For GaInN2 (P-4m2), the mean nearest-neighbour distance depends on the share of N replaced by As. The aim is a mean nearest-neighbour distance of 2.5171 Å, within 0.0200 Å. We calculate it with PBEsol in VASP 6.6.1. Only the settings 0, 25, 50, 75 and 100 % can be computed. Values between them are not available.

The first setting is 75 %. It gives 2.2281 Å. This is too low. One run does not show which way to go. A second run is therefore made at 100 %. It gives 2.5133 Å. The target of 2.5171 Å is thus met. The search required two runs.